A crystal with a specified minimum direct gap from among crystals that contain selenium

Calculations with GPAW 26.7.0 at the HSE06@PBE level were carried out candidate by candidate to find which of 9 crystals that contain selenium has a minimum direct gap of 3.48 eV within 0.10 eV. The geometries were taken from earlier relaxations performed with PBEsol.

The table below gives the known mean atomic mass for all candidates.

| candidate | structure | mean atomic mass (u) |
|---|---|---|
| K2PdSe2 | Immm | 69 |
| SrHfSe3 | P4mm | 101 |
| MgCdSe2 | P-4m2 | 74 |
| MgCdSe2 | R-3m | 74 |
| Li2CdSiSe4 | I-4 | 59 |
| RbNaSeO4 | P-3m1 | 36 |
| Ge3SnTe2Se2 | Cm | 94 |
| Pb4SeS3 | Cmmm | 125 |
| Sn4SeS7 | R3m | 65 |

For crystals that contain selenium, earlier results indicate that the minimum direct gap is mostly smaller where the mean atomic mass is higher. We use this to guide the choice.

The search starts with MgCdSe2 (R-3m), which yields a minimum direct gap of 1.62 eV. As the result is too low, RbNaSeO4 was taken next because of its lower mean atomic mass, 36 u, and it gives 5.62 eV. A linear estimate from the last two results places the target near a mean atomic mass of 56 u. The closest remaining candidate is Li2CdSiSe4, with 59 u. It gives 3.41 eV. As this value agrees with 3.48 eV within the tolerance, this is the crystal sought, and the search ends here.